**A screen of crystals of space group I-4 for a chosen effective hole mass**

This search looks among 11 crystals of space group I-4 for one whose effective hole mass equals 0.7 mₑ, within 0.1 mₑ. Candidates are calculated one after the other with LDA in SIESTA 5.4.2.

For each candidate, the minimum direct gap is already known from previous calculations and is listed below.

\begin{tabular}{lr}
\hline
candidate & minimum direct gap (eV) \\
\hline
Zn4SiGeO8 & 2.593 \\
LiAl2AgTe4 & 1.960 \\
BaW2PbO8 & 3.715 \\
Zn2SiSnP4 & 1.429 \\
Li2CuPS4 & 2.027 \\
AlGaCu2Te4 & 0.781 \\
ZnIn2Te4 & 0.827 \\
CuAg2PS4 & 1.306 \\
CuAu2PS4 & 0.628 \\
Al2HgTe4 & 1.430 \\
LiGeBS4 & 2.661 \\
\hline
\end{tabular}

Earlier results for crystals of space group I-4 show that those with a larger minimum direct gap mostly have a larger effective hole mass. The next candidate is chosen with this in mind.

For the first candidate, Zn4SiGeO8, the calculation gives 3.6 mₑ. The last result exceeds the target, so CuAu2PS4 is calculated next, with a smaller minimum direct gap of 0.628 eV. It gives 0.7 mₑ. That meets the target of 0.7 mₑ within the tolerance, and the search stops after two runs.